The task is to find the pressure that brings the change in volume per atom of Ni2CuSn (F-43m) to −2.22 %. A deviation of up to 0.10 % is accepted. We use LDA in CP2K 2026.2. Only the settings 1.5, 3, 4.5 and 6 GPa are available for runs.

We start at 3 GPa. The result is −1.55 %. The value is too high. A single run gives no direction, so we try 1.5 GPa. The result is −0.80 %.

A straight line through the last two runs reaches the target at about 4.3 GPa. The nearest available setting is 4.5 GPa. It gives −2.29 %. This meets the target of −2.22 % within the tolerance. The search ends after three runs.

All runs described above are listed here in order.

| pressure (GPa) | change in volume (%) |
|---|---|
| 3 | −1.55 |
| 1.5 | −0.80 |
| 4.5 | −2.29 |